# Search among crystals of three elements for a specified longitudinal speed of sound

The task is to find, among 13 crystals of three elements, one whose longitudinal speed of sound equals 7.4 km/s within 0.2 km/s. Each candidate is calculated in turn with UPET 0.3.1 at the PET-OMat-S level.

Known values of the mean atomic mass are given for all candidates in the following table.

| candidate | structure | mean atomic mass (u) |
|---|---|---|
| MoCS | Cmc2_1 | 47 |
| TiAlNi6 | Pmm2 | 53 |
| MoSnO4 | I4_1md | 46 |
| Ni3Cu3Ir2 | P2/c | 94 |
| GdYSb2 | R-3m | 122 |
| NiPtSi | I-4m2 | 94 |
| YMgPt | P-62m | 103 |
| MnPtS2 | C2/m | 79 |
| Ti3CN2 | Cmcm | 31 |
| TiCrN2 | Fd-3m | 32 |
| TiInO3 | R3c | 42 |
| Mn4SbAs3 | P-6m2 | 71 |
| ZnHg3Se4 | P-43m | 123 |

For crystals of three elements, a lower longitudinal speed of sound has mostly been found together with a higher mean atomic mass in earlier results, and candidates are chosen on this basis.

The first candidate is MnPtS2, and its longitudinal speed of sound comes out as 3.8 km/s. The value falls short of the target. Next, TiCrN2 is chosen for its lower mean atomic mass (32 u), and 8.0 km/s is obtained. By a straight line through the last two points, the target lies near a mean atomic mass of 39 u. TiInO3, with 42 u, comes closest and gives 5.6 km/s. On the basis of the results obtained and the rule by which the search was guided, the wanted crystal is expected to have a mean atomic mass between 32 u and 42 u. No untried candidate falls within this range, and the search is therefore closed without a match. The closest result, 8.0 km/s, was obtained for TiCrN2.